Calculations with PBEsol in VASP were used to locate the pressure at which the mean nearest-neighbour distance of AgW (CsCl type) came to 2.739 Å, within 0.002 Å. Only the settings 0, 3, 6, 9 and 12 GPa were available for the calculations.

The first run, at 9 GPa, gave 2.717 Å.

It is known that pressure usually brings the atoms closer together. As the current value was too low, 3 GPa was tried next and yielded 2.739 Å. The target of 2.739 Å was thus met within the tolerance, and no further runs were made.